At what pressure does the lattice parameter a of ZrTaN2 (P3m1) equal 3.3217 Å to within 0.0020 Å? This is determined by PBE calculations in VASP. The set of permitted settings is restricted to 0, 1.5, 3, 4.5 and 6 GPa.

Starting at 4.5 GPa, the result is 3.2850 Å. It is known that pressure usually shortens the lattice parameters. With the present value too low, the next run uses 3 GPa and gives 3.2969 Å. A straight line through the last two runs reaches the target at about -0.1 GPa. The nearest available setting is 0 GPa, which gives 3.3217 Å. The deviation from 3.3217 Å is within the tolerance. The search is complete after three runs.

The runs are summarized in the following table, in chronological order.

```
pressure (GPa)   a (Å)
4.5             3.2850
3               3.2969
0               3.3217
```